### Finding the biaxial strain in the (111) plane at which ZnO (zinc blende) reached the maximum zone-centre phonon frequency without LO shift we wanted

What we set out to find was the biaxial strain in the (111) plane that brought the maximum zone-centre phonon frequency without LO shift of ZnO (zinc blende) to 365.13 cm⁻¹ within 0.80 cm⁻¹, using PBE calculations in ABINIT. Only the settings -1.5, -1, -0.5 and 0 % are admissible for the calculations.

We started at 0 % and got 359.84 cm⁻¹. That first run, at the outermost setting, gave a value that was too low. Nothing lay past it, so we went the other way to −0.5 %, and the result was 364.72 cm⁻¹. That fell inside the tolerance, and we were done after two runs.